### Finding the biaxial strain in the (001) plane that gives Li2ZnSnSe4 (I-4) a set volume per atom

Search over biaxial strain in the (001) plane for Li2ZnSnSe4 (I-4): the volume per atom should come to 25.899 Å³ within 0.030 Å³. Calculations: PBE, GPAW 26.7.0. The available settings are -1, 0, +1 and +2 %, and no runs can be made at other values.

The first run, at 0 %, gives 25.524 Å³. The last result is too low, and stretching a crystal usually gives it more volume. The next run therefore uses +1 % and gives 25.721 Å³. The last two points put the target near +1.9 % on a straight line. Run at +2 %, the nearest available, gives 25.905 Å³. This is within the tolerance, so the search ends.